Among 11 crystals of two elements, a crystal with an estimated Vickers hardness of 7.46 GPa within 0.20 GPa is sought. The candidates are calculated one after another with r2SCAN in the unnamed plane-wave code.

The following table lists the candidates together with their volume per atom, taken from earlier calculations.

```
candidate,structure,volume per atom (Å³)
SiSn,zinc blende,27.2
AlAs,wurtzite,22.9
Si3Sn5,P-43m,29.1
InP,wurtzite,25.8
Si7Sn,P-43m,21.7
SnC7,P-43m,8.1
Si7Ge,Pmm2,20.4
Ge7Sn,Pmn2_1,24.3
Si13Ge,R3,20.3
SiGe,R-3m,21.4
Si13Sn,R3,21.0
```

In earlier results for crystals of two elements, crystals with a larger volume per atom were mostly found to have a lower estimated Vickers hardness, and this was taken into account in choosing the next candidate.

1. The search is begun with InP, giving 5.11 GPa.
2. The result lies below the target. Accordingly, AlAs, whose volume per atom of 22.9 Å³ is smaller, is calculated next and gives 6.61 GPa.
3. Linear estimation based on the previous two results points to a volume per atom of about 21.3 Å³. Accordingly, SiGe, with 21.4 Å³, is calculated next, giving 9.46 GPa.
4. A straight line through the last two results places the target at a volume per atom of about 22.5 Å³. Of the remaining candidates, Si7Sn comes nearest (21.7 Å³) and gives 9.00 GPa.

No further crystal was identified. From the results obtained so far and the rule used to guide the search, the desired crystal is expected to have a volume per atom between 21.7 Å³ and 22.9 Å³, yet none of the remaining candidates falls in this interval. The closest value was found for AlAs, at 6.61 GPa.